The question for MgZn3O4 (P3m1) is at which biaxial strain in the (11-20) plane its volume per atom reaches 11.80 Å³, within 0.01 Å³. We are answering it with PBEsol calculations in VASP. The available settings are -1, -0.5, 0, +0.5 and +1 %, and nothing in between can be run.

First up is the run at -1 %, which gives 11.76 Å³. So far the result is too low. Since stretching a crystal usually gives it more volume, we moved to 0 % next, and that gave 11.86 Å³.

A linear estimate from the last two runs points to about -0.60 %. The nearest available setting is -0.5 %, and it gives 11.81 Å³. That result falls inside the tolerance, which completes the search.